# Finding the share of Se replaced by S that gives Sc2GeSe4 (I-4m2) a target volume per atom

I wanted to find the share of Se replaced by S at which Sc2GeSe4 (I-4m2) has a volume per atom of 23.39 Å³, give or take 0.20 Å³, and used PBE in CP2K 2026.2 to get there. My runs are limited to 0, 25, 50, 75 and 100 %, with nothing in between.

At 0 % the first calculation gives 23.91 Å³. With the first run placed at one end of the range of settings and its result too high, all remaining candidates lie on a single side. Among them, 25 % comes next, and it gives 23.39 Å³. That is within the tolerance, so I stopped there.